## Screening band gaps of crystals that contain indium

Which of 11 crystals that contain indium has a band gap of 2.703 eV, within 0.100 eV? Candidates are calculated one at a time with B3LYP in VASP 6.6.1. For the structures, a prior PBEsol relaxation was used. Candidates and their known mean atomic mass:

| candidate | structure | mean atomic mass (u) |
|---|---|---|
| ScAlIn2O6 | R3 | 39.76 |
| Y2Sc3InN6 | P3m1 | 42.63 |
| ScInSi2O7 | C2 | 29.81 |
| In2O3 | R-3c | 55.53 |
| LiInTe2 | P3m1 | 94.24 |
| ScInN2 | Pmmm | 46.95 |
| ScZnInO4 | R3m | 41.31 |
| Al5In3Sb2As2P4 | Cm | 62.29 |
| Al2GaIn9N12 | P31m | 55.21 |
| AlGa2In3P6 | P31m | 58.06 |
| ScGaInN3 | P3m1 | 45.25 |

Among crystals that contain indium, a higher mean atomic mass has mostly gone with a smaller band gap in earlier results, so the choice is made with that in mind.

A first calculation on LiInTe2 returns 1.040 eV. The result lies below the target, so the search moves to a lower mean atomic mass. AlGa2In3P6, at 58.06 u, gives 2.166 eV. The two most recent results, joined by a straight line, point to a mean atomic mass of roughly 40.81 u. ScZnInO4, with 41.31 u, is the nearest remaining candidate, and its calculation gave 3.801 eV. A linear estimate from the last two results places the target near a mean atomic mass of 52.56 u. The closest remaining candidate is Al2GaIn9N12 (55.21 u), which gives 1.673 eV. The linear estimate from the last two results is a mean atomic mass of about 48.48 u. Of the crystals left, ScInN2, at 46.95 u, is nearest, and it gives 2.713 eV. Close enough to 2.703 eV. This crystal is the one, found after five runs.